The task is to find the pressure at which the maximum zone-centre phonon frequency without LO shift of TaC (rock salt) reaches 572 cm⁻¹, within 2 cm⁻¹. Calculations with PET-OMAD-S in UPET answer it. The search is limited to 0, 2.5, 5, 7.5 and 10 GPa. Runs cannot be made at any other setting.

First run: at 0 GPa, the value is 563 cm⁻¹. No setting lies past the one used first. That first value was too low. The search can therefore move in one direction only. It moves to 5 GPa, which gives 580 cm⁻¹. A linear estimate from the last two runs points to about 2.6 GPa. The closest setting that can be used is 2.5 GPa. The result there is 572 cm⁻¹. The result meets the target of 572 cm⁻¹ within the tolerance. The search stops after three runs.

The table lists all runs described above. They appear in the order they were made.

| pressure (GPa) | max. phonon at Γ, no LO shift (cm⁻¹) |
|---|---|
| 0 | 563 |
| 5 | 580 |
| 2.5 | 572 |